### Finding the biaxial strain in the (100) plane that gives HfTi7N8 (P2/m) a target volume per atom

At which biaxial strain in the (100) plane does the volume per atom of HfTi7N8 (P2/m) reach 9.308 Å³, within 0.010 Å³? We answer this with LDA calculations in SIESTA 5.4.2. The available settings are -1.5, -1, -0.5 and 0 %, and no others can be used for a run.

We begin with 0 %, which gives 9.432 Å³. The value so far is too high. Since stretching a crystal usually gives it more volume, the next run uses -0.5 %, which gives 9.367 Å³. A straight line through the last two runs reaches the target at about -0.95 %. The nearest setting available is -1 %, and it gives 9.303 Å³. This matches the target of 9.308 Å³ within the tolerance, so the search stops after three runs.